Tuning the volume per atom of TaAl3 (I4/mmm) by pressure

The aim was to find the pressure at which the volume per atom of TaAl3 (I4/mmm) reached 15.187 Å³, within 0.070 Å³. This was done with PBEsol calculations in VASP. The calculations were restricted to the settings 0, 4, 8 and 16 GPa, and no other values were accessible.

Starting at 16 GPa, the first result was 14.181 Å³.

The value so far was too low. Since pressure lowers the volume per atom, the next run used 8 GPa, which gave 14.808 Å³.

Drawing a straight line through the last two results placed the target near 3.2 GPa. The closest setting available was 4 GPa, and it gave 15.178 Å³.

That value was close enough to 15.187 Å³, and no further runs were made. In total the search took three runs.